Finding the pressure that gives ZnH6C2 (P2_1/c) a target maximum zone-centre phonon frequency without LO shift

For ZnH6C2 (P2_1/c), find the pressure that gives a maximum zone-centre phonon frequency without LO shift of 3059.16 cm⁻¹, to within 5.00 cm⁻¹. You compute each setting with rVV10 in VASP. Only the settings 0, 2, 4 and 8 GPa are available for runs.

A first calculation at 0 GPa gives 3027.24 cm⁻¹. The first value is too low, and the setting behind it already lies at the edge of the range. The remaining candidates all lie on one side, and 2 GPa comes next. It yields 3056.42 cm⁻¹. The run at 2 GPa gives 3056.42 cm⁻¹, close enough to 3059.16 cm⁻¹. You stop here after two runs.